Si (I4/mmm): adjusting the share of Si replaced by Sn to match a given lattice parameter c

Here is a search problem. For Si (I4/mmm), at which share of Si replaced by Sn does the lattice parameter c come to 3.8669 Å within 0.0400 Å? The runs use PBEsol in CP2K. For this exercise, a calculation can be done at 0, 25, 50, 75 and 100 %, but not in between or beyond these values.

Our first try is at 50 %, and it comes out at 4.2968 Å.

We are above the target and need a second point to find the direction. At 75 %, the result is 4.4891 Å.

That moved us away from the target. We turn around and run 0 %, which gives 3.8520 Å.

The result falls within the tolerance, so the search is finished after three runs.